**Setting the volume per atom of HfO2 (Pca2_1) with the biaxial strain in the (001) plane: a worked example**

The target is a volume per atom of 10.86 Å³ for HfO2 (Pca2_1). A deviation of up to 0.03 Å³ is acceptable. We change the biaxial strain in the (001) plane and calculate with PBEsol in CP2K 2026.2. Keep in mind that only a few settings are available. They are -3.6, -2.4, -1.2 and 0 %.

Let us start with -1.2 %. The result is 10.67 Å³. The current value is too low. Here the physics helps, since stretching a crystal usually gives it more volume. The next setting is therefore 0 %. It gives 10.86 Å³. We have hit the target within the tolerance. The search is over.